## Search among crystals that contain titanium for a wanted shear modulus

The question was which of 16 crystals that contain titanium would give a shear modulus of 156.36 GPa, with a tolerance of 5.00 GPa. Candidates were calculated one after the other with PET-OMAD-S in UPET 0.3.1.

Before the search began, we collected the volume per atom of each candidate from earlier calculations, as shown in the table.

```
candidate          volume per atom (Å³)
ZrTiC2 (P-6m2)                   11.259
Ti3MoSi2C6 (C2)                  12.013
TiTaNbN3 (P3m1)                  10.104
BaTiF6 (R-3m)                    14.189
TiSiC2 (Ima2)                    11.647
Ti5Se2S2 (C2/m)                  16.666
Ti4Mo3N7 (C2/m)                   9.570
TiNbRu2 (Heusler)                14.842
TiCu6W (Pmm2)                    12.424
Hf2TiNb3N6 (P3m1)                10.598
Ti3Ga (P6_3/mmc)                 15.716
Ti5NbN6 (C2/m)                    9.490
TiAl2Ag (P4/mmm)                 15.846
TiNbSi4 (F222)                   14.126
TiAlMoC (P-6m2)                  13.169
TiNb2Al (P4/mmm)                 16.784
```

We used a trend seen in earlier results for crystals that contain titanium: a larger volume per atom mostly went with a lower shear modulus.

The search began with TiAl2Ag. Its shear modulus was calculated as 52.04 GPa. The result was below the target, and we moved to a smaller volume per atom with TiTaNbN3 (10.104 Å³), which gave 129.92 GPa. Because the last result was too low, Ti5NbN6, with a smaller volume per atom of 9.490 Å³, was calculated next and gave 153.43 GPa. This was the crystal in question, found after three runs.